Finding the pressure at which ZrO2 (P2_1/c) reaches a target volume per atom

We determine at what pressure the volume per atom of ZrO2 (P2_1/c) comes to 10.84 Å³ within a tolerance of 0.09 Å³. The calculations are carried out with PET-OMAD-S in UPET. Only the settings 0, 3, 6 and 12 GPa are admissible in the runs, which means that the search proceeds over these values alone.

The search opens with a run at 0 GPa, which gives 11.61 Å³. As the current result is too high and pressure lowers the volume per atom, the search continues on the side this indicates, with 6 GPa. That run gives 11.10 Å³. The change moved the value toward the target without reaching it. The next run is therefore made further on, at 12 GPa, and yields 10.66 Å³. No setting reaches the target of 10.84 Å³ within the tolerance. The results for the neighbouring settings 6 GPa and 12 GPa lie on either side of it, and 12 GPa, with 10.66 Å³, is the closer one. A straight line through both results crosses the target at approximately 9.5 GPa.

For reference, all runs are summarized below in the order in which they were made.

| pressure (GPa) | volume per atom (Å³) |
|---|---|
| 0 | 11.61 |
| 6 | 11.10 |
| 12 | 10.66 |